Among 10 films that contain chlorine, the aim is an electron affinity of 2.062 eV within 0.080 eV. Candidates are calculated one after another with PBE in GPAW 26.7.0. Earlier calculations give the following values of band gap for the candidates.

```
candidate          crystal structure    film  band gap (eV)
CaCl2(111)                  fluorite   7.6 Å           5.13
KClO4(001)                      Pnma   7.4 Å           5.56
AlCuNCl(11-20)                  P3m1   8.1 Å           1.25
K2BrCl(110)                   P4/mmm   6.6 Å           4.60
Li2ICl(11-20)                   R-3m   8.0 Å           3.95
Cs2GaAgCl6(11-20)              P-3m1  14.8 Å           2.25
CsMgCl3(11-20)              P6_3/mmc  11.2 Å           4.57
Ag2BrCl(11-20)                  R-3m   6.1 Å           0.72
Cs2CdCl4(100)                 I4/mmm   8.1 Å           3.03
NaHClF(11-20)                    R3m   6.1 Å           4.77
```

Guiding the choice is a trend seen in earlier results for films that contain chlorine: a larger band gap mostly goes with a smaller electron affinity.

First comes Cs2CdCl4(100), whose electron affinity comes out as 2.807 eV.

With the value above the target, Li2ICl(11-20) is tried next for its larger band gap of 3.95 eV. The result is 2.073 eV.

That is close enough to 2.062 eV, so the search stops after two runs.